On the biaxial strain in the (001) plane required for a prescribed volume per atom of TaCu3Se2S2 (Cmm2)

At which biaxial strain in the (001) plane does the volume per atom of TaCu3Se2S2 (Cmm2) come to 22.317 Å³, within 0.070 Å³? This is determined from PET-MAD-S 1.6 calculations carried out in UPET 0.3.1. Runs can be performed at -1, 0, +1 and +2 % and at no other settings.

The initial run is made at 0 % and yields 21.755 Å³. The current value is too low. It is known that stretching a crystal usually gives it more volume. The search therefore moves to +1 %, which yields 22.112 Å³. A straight line through the last two runs reaches the target at about +1.6 %. The nearest available setting, +2 %, gives 22.475 Å³. The available settings do not include one that reaches 22.317 Å³ within the tolerance. The results for the neighbouring settings +1 % and +2 % lie on either side of it, with +2 % the closer at 22.475 Å³. Linear interpolation between these results gives about +1.6 %.

The table below lists every run from the preceding description, ordered by time of execution.

| strain (%) | volume per atom (Å³) |
|---|---|
| 0 | 21.755 |
| 1 | 22.112 |
| 2 | 22.475 |